The question is at which strain along [0001] under uniaxial stress the mean nearest-neighbour distance of InAgAu2Sn (P3m1) reaches 2.8372 Å, within 0.0010 Å. I answered it with PBE calculations in VASP. The choice is limited to 0, +1.5, +3 and +4.5 %, so any answer has to be one of those.

At 0 % the result is 2.8171 Å. The value so far is too low. Since stretching a crystal usually moves its atoms apart, the next setting to try is +3 %, and that gives 2.8328 Å.

From the last two results, a straight line hits the target at roughly +3.8 %. The nearest setting, +4.5 %, gives 2.8376 Å. The result is within the tolerance around the target, which ends the search after three runs.